To find where the density of Nb4AlN5 (C2/m) comes to 7.454 g/cm³, within 0.010 g/cm³, we vary the biaxial strain in the (100) plane and calculate each setting with PET-OMat-S in UPET. Only the settings -3, -2, -1 and 0 % are available for calculation.

At 0 %, the calculation returns 7.386 g/cm³. So far the result is too low, and physics points the way: stretching a crystal usually lowers its density. The search therefore tries −2 % and obtains 7.534 g/cm³.

Fitting a straight line to the last two runs, we expect the target at about −0.9 %. The run at −1 %, the nearest setting, returns 7.457 g/cm³. That meets the target of 7.454 g/cm³ within the tolerance, so no further runs are needed.